**On the minimum direct gap of crystals of three elements and the choice of a crystal with a set value**

To find which of 9 crystals of three elements reaches a minimum direct gap of 1.12 eV to within 0.20 eV, candidates were calculated in turn using SCAN as implemented in VASP 6.6.1. The underlying structures are those obtained from an earlier relaxation with PBE. The candidates are listed below together with their known mean atomic masses.

```
candidate  structure  mean atomic mass (u)
GeSnO4          P2/c                  42.6
HfSiO4          R-3m                  45.1
Sn2SeS        Pmn2_1                  87.1
Ba2Bi2O5      P2_1/c                  85.8
MgHfO3           R3c                  50.2
SrCO3           Pnma                  29.5
NaAlO2        Pna2_1                  20.5
HfTiS4            Pc                  59.1
Si5GeN8           Pm                  23.2
```

Earlier results for crystals of three elements show that those with a higher mean atomic mass mostly have a smaller minimum direct gap, and this trend guided the choice.

A calculation for HfSiO4, the first candidate, yields 4.32 eV.

The result lies above the target, and the search moves to a higher mean atomic mass. For Sn2SeS (87.1 u) the calculation yields 1.25 eV.

This crystal is therefore the one that was sought, and the search ended there.